The task is to identify, from 8 crystals that contain gallium, a crystal whose mean nearest-neighbour distance equals 2.0201 Å within 0.0200 Å. I proceed candidate by candidate, calculating the mean nearest-neighbour distance with MACE-MPA-0 in MACE. I list here the mean atomic mass of the candidates, a quantity already available for all of them.

```
candidate     structure  mean atomic mass (u)
YGaIn2N4           Pmm2                 55.54
GaIn5As3P3           Cm                 80.13
Ti6GaBSb            P-6                 54.39
La2AlGaO6        P4/mcc                 47.05
GaAuTeSe         P4/mmm                118.32
ScGa2N3              Cm                 37.74
Sc2AlGaIn2N6         Cm                 41.69
Ga6SbAs3PN           Cm                 67.49
```

My choice is guided by earlier results for crystals that contain gallium, in which those with a higher mean atomic mass mostly also show a larger mean nearest-neighbour distance.

1. The first candidate is YGaIn2N4, with a mean nearest-neighbour distance of 2.2657 Å.
2. The result is above the target. Moving to a lower mean atomic mass, I took ScGa2N3, at 37.74 u, which gives 1.9818 Å.
3. From the last two results, a linear estimate gives a mean atomic mass of about 40.14 u for the target. The candidate left with the closest mean atomic mass is Sc2AlGaIn2N6 (41.69 u), and it gives 2.0274 Å.

With this, I have found the crystal sought. The search took three runs.